At which thickness of a film with (100) faces does the band gap of ScInO3 (C2/m) reach 2.015 eV, within 0.003 eV? LDA calculations in SIESTA 5.4.2 answer this. Structures come from a prior relaxation with PBEsol. Only the settings 5.7, 11.5, 17.2 and 23 Å can be computed.

The first run, at 5.7 Å, gives 1.871 eV.

The opening run, at an extreme setting, gave too low a value. That leaves settings on a single side. Next is 11.5 Å, with a result of 1.973 eV.

The step helped but did not reach the target. A run further on, at 17.2 Å, yields 2.013 eV.

This matches the target within the tolerance. The search ends here, after three runs.

Each run mentioned above appears in the table below, earliest first.

| thickness (Å) | band gap (eV) |
|---|---|
| 5.7 | 1.871 |
| 11.5 | 1.973 |
| 17.2 | 2.013 |